## Pressure as a route to a target volume per atom in Cr2O3 (R-3c)

The question here is the pressure at which Cr2O3 (R-3c) attains a volume per atom of 9.826 Å³, within 0.020 Å³, and it is answered by calculations with PET-OMat-S in UPET 0.3.1. Runs could be performed at 0, 2.5, 5, 7.5 and 10 GPa and at no other settings.

The search begins at 0 GPa, which gives 10.300 Å³.

The value so far was too high. Since pressure lowers the volume per atom, the next run moved to 5 GPa, which gave 10.053 Å³.

On a straight line through the two latest results, the target falls at about 9.6 GPa, and the run at 10 GPa, the nearest available setting, gives 9.833 Å³.

So 10 GPa is the answer, with a value of 9.833 Å³, found after three runs.